For Cr3Ag2TeS6 (P-62m), the aim is a lattice parameter a of 5.5546 Å, within 0.0040 Å, by adjusting the share of S replaced by Se. Each run is calculated with PBEsol in CP2K 2026.2. No settings other than 0, 16.7, 66.7, 83.3 and 100 % were accessible to the calculations.

At 16.7 %, the first run yields 5.4281 Å. The value falls short of the target, and the way to go is not yet known. A run at 66.7 % gives 5.5420 Å.

The direction was right but the step too small, so 83.3 % is tried next, giving 5.5524 Å. The result meets the target of 5.5546 Å within the tolerance, so the search stops here.